Finding the right biaxial strain in the (11-20) plane for a chosen volume per atom in ZrNb2MoN4 (P-3m1)

Calculations with PBEsol, run in VASP 6.6.1, are used here to find the biaxial strain in the (11-20) plane that brings the volume per atom of ZrNb2MoN4 (P-3m1) to 10.898 Å³ within 0.030 Å³. Here the choice is restricted: a run can be set up at -2, -1, 0, +1 and +2 %, but nowhere else.

A first calculation is made at 0 %. It returns 10.754 Å³. The result so far is too low, and physics points the way: stretching a crystal usually gives it more volume. Moving accordingly to +1 % gives 10.889 Å³. That meets the target within the tolerance, so no further runs are needed.